There are 10 films that contain indium to choose from. We look for one with a surface energy of 1.08 J/m², within 0.04 J/m². The surface energy is calculated with PBE in the unnamed code, one candidate at a time.

We start from known values. The table shows the mean nearest-neighbour distance of each candidate, taken from earlier calculations.

```
candidate          crystal structure    film  mean nearest-neighbour distance (Å)
Y2Sc2InN5(100)                  C2/m   4.8 Å                               2.0912
Sr4In2PN(010)                   Amm2   7.9 Å                               2.7142
AlGaIn2Sb4(010)                   Cm   4.5 Å                               2.6982
MgAlInO4(11-20)                  R3m   6.6 Å                               1.9201
InAg3(111)                Cu3Au type   9.8 Å                               2.9676
Sc4InN5(110)                  I4/mmm   6.8 Å                               2.2094
Ga3InN4(010)                      Cm   6.6 Å                               1.9274
Al2GaIn2P5(11-20)                R3m   4.0 Å                               2.3545
GaIn5Pt3(100)                  I-4m2   6.8 Å                               2.7114
Ta4InTe4Se4(001)               F-43m  16.8 Å                               2.6295
```

The choice is guided by earlier results for films that contain indium. In those, the mean nearest-neighbour distance and the surface energy mostly move in opposite directions. A larger mean nearest-neighbour distance therefore points to a lower surface energy.

The first candidate is GaIn5Pt3(100). Its surface energy comes out as 0.77 J/m².

The last result is too low. We therefore try Ta4InTe4Se4(001), whose mean nearest-neighbour distance of 2.6295 Å is smaller. This gives 0.17 J/m².

Here the rule of thumb does not hold. The result for Ta4InTe4Se4(001) went the wrong way. The mean nearest-neighbour distance is not the only thing that counts. We try further candidates. We are below the target. Next is Y2Sc2InN5(100), with a smaller mean nearest-neighbour distance of 2.0912 Å. Its result is 2.62 J/m².

A straight line through the last two results puts the target at a mean nearest-neighbour distance of about 2.4296 Å. Of the remaining candidates, Al2GaIn2P5(11-20) comes nearest, with 2.3545 Å. It gives 0.54 J/m².

By a straight line through the last two results, we need a mean nearest-neighbour distance of about 2.2861 Å. Sc4InN5(110) has 2.2094 Å, the nearest value left. Its result is 1.05 J/m².

The tolerance is met. We have found the crystal we were looking for.